Which share of Ni replaced by Ir gives NiSi2 (fluorite) the wanted volume per atom

At which share of Ni replaced by Ir does the volume per atom of NiSi2 (fluorite) come to 14.071 Å³, within 0.100 Å³? This was answered with r2SCAN calculations in VASP 6.6.1. Runs were possible only at 0, 25, 50, 75 and 100 %.

Run 1 was made at 75 % and gave 14.662 Å³. Too high, but one point did not fix the direction. A second run at 100 % gave 15.243 Å³. From a straight line through the last two points, the target lay at about 50 %. A run at the nearest available setting, 50 %, returned 14.122 Å³. The tolerance was met at this point, and the search for 14.071 Å³ was complete.